Matching a target minimum direct gap within crystals of space group Imma

This search covers 12 crystals of space group Imma. It looks for a minimum direct gap of 6.2 eV, within 0.2 eV. Each run is a PBE calculation in CP2K for a single candidate. Known values of the mean nearest-neighbour distance from earlier calculations are listed for all candidates.

```
candidate  mean nearest-neighbour distance (Å)
SiO2                                    1.6176
HfSnS4                                  2.5754
LaAlO3                                  2.0346
LiBiI4                                  3.0805
BaZrPb2O7                               2.2306
Si5Ge2                                  2.3863
BaZrSn2O7                               2.1452
LaTiNO2                                 2.0944
BaZrSi2O7                               1.9271
BaZrGe2O7                               2.0214
MgF2                                    1.9490
ZnCdSnO4                                2.0972
```

Among crystals of space group Imma, a larger mean nearest-neighbour distance mostly goes with a smaller minimum direct gap. Earlier results show this. The search uses it as a guide.

BaZrGe2O7 is calculated first. It gives 1.6 eV. The result falls short. The search moves to a smaller mean nearest-neighbour distance. The candidate is SiO2, at 1.6176 Å. The result is 6.1 eV. SiO2 gives 6.1 eV. This is close enough to 6.2 eV. In total, two runs were made.